For Fe2CoNi3Pt2 (Pmmm), which pressure gives a volume per atom of 11.916 Å³, within 0.030 Å³? Each run is a PBEsol calculation in VASP 6.6.1. Runs can be made only at 0, 4, 8 and 16 GPa. Settings in between cannot be run.

The search begins at 16 GPa, with a result of 11.242 Å³.

Because pressure lowers the volume per atom and the current value is too low, the next setting to try is 8 GPa. This yields 11.559 Å³.

From the last two runs, a straight line puts the target at about −1.0 GPa. At 0 GPa the value is 11.930 Å³.

The result is close enough to the target 11.916 Å³. No further run is needed.